# Finding the biaxial strain in the (100) plane that gives PbTiO3 (P4mm) a set band gap

Search over biaxial strain in the (100) plane for PbTiO3 (P4mm): the band gap should come to 1.576 eV within 0.004 eV. Calculations: WC, FLEUR. The calculations used structures previously relaxed with PBEsol. Calculations can be done at -1.5, -0.75, 0, +0.75 and +1.5 % only.

Starting at +0.75 %, the result is 1.651 eV. This is too high, but one point gives no direction. Trying +1.5 %, which gives 1.658 eV.

That went the wrong way. Trying 0 % instead gives 1.648 eV. The last step moved toward the target but fell short, so -1.5 % is next. It gives 1.576 eV. That lies close enough to the target of 1.576 eV, and the search stops here after four runs.

The full set of runs follows, in order of execution.

```
strain (%)  band gap (eV)
0.75                1.651
1.5                 1.658
0                   1.648
-1.5                1.576
```